The question: which of 10 films that contain chlorine has an ionisation energy of 7.8 eV, within 0.1 eV? We calculate the ionisation energy with HSE06 in VASP, one candidate at a time. The crystal structures had been relaxed beforehand, using PBEsol. For reference, these are the band gaps of the candidates from earlier calculations.

| candidate | crystal structure | film | band gap (eV) |
|---|---|---|---|
| AgCl(110) | rock salt | 3.8 Å | 3.2 |
| Cs2WI2Cl4(110) | – | 7 Å, I at the surface | 0.3 |
| Ge3Cl(111) | – | 10 Å, H-capped, Cl at the surface | 1.0 |
| Si3Cl(111) | – | 9 Å, H-capped, Cl at the surface | 1.6 |
| LaCl3(0001) | P6_3/m | 10.8 Å | 5.7 |
| Cs2GeCl6(111) | Fm-3m | 17.7 Å | 3.6 |
| CsTlCl2(001) | – | 14 Å, Tl at the surface | 4.5 |
| NaLiCl2(110) | P4/mmm | 8.1 Å | 6.5 |
| KAuCl2(001) | – | 12 Å, Au at the surface | 2.1 |
| Cs2WBr2Cl4(110) | – | 7 Å, Br at the surface | 0.5 |

We can use a trend from earlier results. For films that contain chlorine, the ionisation energy is mostly higher where the band gap is larger.

The first candidate is Si3Cl(111), and its ionisation energy comes out as 6.2 eV.

That is too low, so next we take a crystal with a larger band gap: CsTlCl2(001), whose band gap is 4.5 eV. It gives 6.8 eV.

Below the target, so we choose NaLiCl2(110), whose band gap of 6.5 eV is larger, and obtain 7.7 eV.

That matches 7.8 eV within the tolerance, so this crystal is our answer.